# Tuning the effective hole mass of Si2GeN4 (P2_1/m) by strain along [010] under uniaxial stress

The strain along [010] under uniaxial stress is sought at which the effective hole mass of Si2GeN4 (P2_1/m) comes to 1.239 mₑ, to within 0.008 mₑ. Runs use PBEsol with VASP. Calculations are available only at -1, 0, +1 and +2 %.

Starting at 0 %, the run gives 1.114 mₑ. Below target, direction unknown: a run at -1 % gives 1.234 mₑ. This is within the tolerance of the target, and the search ends after two runs.